So, for NiSi3P4 (I-42m), we're looking for the pressure where the maximum zone-centre phonon frequency without LO shift comes out at 535.9 cm⁻¹, within 1.0 cm⁻¹. Each run is an r2SCAN calculation in VASP. The runs available to us cover 0, 2, 4 and 6 GPa, and nothing in between.

We start at 0 GPa and get 507.9 cm⁻¹. Because the first run used an extreme setting and undershot, every remaining candidate lies on the same side. Next up is 2 GPa, and it comes out at 517.9 cm⁻¹. A straight line through the last two runs hits the target at about 5.6 GPa. The nearest available setting is 6 GPa, and there we get 536.4 cm⁻¹. So we are within the tolerance of the target and can stop here.